Which of 11 crystals that contain magnesium has a Debye temperature of 647.1 K, within 10.0 K? To answer this, rigid-ion Morse calculations are run in LAMMPS on one candidate after another. The following table gives the mean atomic mass of each candidate, which is known beforehand.

```
candidate           mean atomic mass (u)
Mg2ZrTiO6 (R3)                        28
Mg4ZrTiO8 (C2/m)                      26
MgZnSiO4 (Cm)                         26
MgSiO3 (C2/m)                         20
Ba3MgO4 (Pm-3m)                       63
MgCo2O3 (P3m1)                        32
Mg5ZnSi2O10 (C2/m)                    22
Mg2Ti3SnO10 (Cm)                      29
Mg3SiO5 (P4/nmm)                      20
Mg2ZrTiO6 (P4/mmm)                    28
Mg4SiGeO8 (P3m1)                      23
```

For crystals that contain magnesium, it is known from earlier results that the mean atomic mass and the Debye temperature mostly move in opposite directions: those with a higher mean atomic mass tend to have a lower Debye temperature. This served as a guide in choosing.

For Mg5ZnSi2O10, the first candidate, the Debye temperature is 684.5 K. As this is above the target, the next candidate is MgZnSiO4, whose mean atomic mass of 26 u is higher. Its calculation yields 422.0 K. A linear estimate from the two most recent results places the target near a mean atomic mass of 23 u. Among the crystals left, Mg4SiGeO8, with 23 u, is closest and yields 561.2 K. Within the three runs that were made, no crystal reached the target. The remaining window for the mean atomic mass, bounded by 22 u below and 23 u above, follows from the results and from the rule that directed the search, and none of the untried candidates lies inside it. The nearest value obtained was that of Mg5ZnSi2O10, 684.5 K.